Runs with PBEsol in VASP are used to find the pressure at which SnPbSe2 (R-3m) reaches a lattice parameter a of 4.1707 Å. A deviation of up to 0.0080 Å is accepted. The settings available for runs are 0, 2, 4 and 8 GPa, and no others.

First run: at 0 GPa, the value is 4.2596 Å. The value so far is too high. We know that pressure usually shortens the lattice parameters. This points to 4 GPa as the next setting. It gives 4.1698 Å. This result meets the target. The search stops after two runs. An interpolation between the runs puts exactly 4.1707 Å at roughly 3.96 GPa.